## HfVO4 (Pc): mean nearest-neighbour distance against biaxial strain in the (001) plane

We look for the biaxial strain in the (001) plane at which HfVO4 (Pc) has a mean nearest-neighbour distance of 1.890 Å. A deviation of up to 0.002 Å is accepted. Each run is an r2SCAN calculation with VASP. Runs can be done at -3, -2, -1 and 0 % and nowhere else. Any answer has to come from one of these settings.

The first run, at 0 %, gives 1.895 Å. The last result is too high. The relevant physics is that stretching a crystal usually moves its atoms apart. -2 % lies on the side this suggests. Its result is 1.879 Å.

Drawing a straight line through the last two results gives about -0.6 %. The next run is at -1 %, the nearest option. The result is 1.887 Å. No setting reaches the target of 1.890 Å. The results for -1 % and 0 % lie on either side of it. Neither is within the tolerance. The closest is -1 %, with 1.887 Å. A straight line between the two results reaches the target at about -0.6 %.